Using PBEsol in VASP 6.6.1, we determine the thickness of a hydrogen-capped film with (10-10) faces at which SiSn (P-3m1) attains a band gap of 0.692 eV, to within 0.050 eV. We compute this quantity only at 3.7, 7.3, 11 and 14.7 Å.

Starting at 14.7 Å, we obtain a value of 0.541 eV. Because the first run sits at an extreme setting and its value falls short of the target, every remaining candidate lies on one side. The next run uses 7.3 Å and yields 0.892 eV. Since the results at 7.3 Å and 14.7 Å bracket the target, we choose 11 Å, between them, and obtain 0.662 eV. The value at 11 Å, 0.662 eV, satisfies the target, so we stop after three runs.

The runs appear below in the sequence in which we performed them.

<table>
<tr><th>thickness (Å)</th><th>band gap (eV)</th></tr>
<tr><td>14.7</td><td>0.541</td></tr>
<tr><td>7.3</td><td>0.892</td></tr>
<tr><td>11</td><td>0.662</td></tr>
</table>